**Finding the biaxial strain in the (001) plane that gives Li2GaRh (F-43m) a chosen volume per atom**

At which biaxial strain in the (001) plane does the volume per atom of Li2GaRh (F-43m) come to 13.8 Å³? The tolerance is 0.1 Å³. To answer this, I ran PET-OMat-S calculations in UPET 0.3.1. Results can be computed for -3, -1.5, 0, +1.5 and +3 %, but not for any other setting.

I started at -3 %. This gives 13.3 Å³.

So far the result is too low. Since stretching a crystal usually gives it more volume, the next setting should be 0 %. The run with 0 % gives 13.5 Å³.

The last two runs define a straight line. This line reaches the target at roughly +4.5 %. The run at the nearest setting, +3 %, gives 13.8 Å³.

This result is within the tolerance of the target. The search ends here.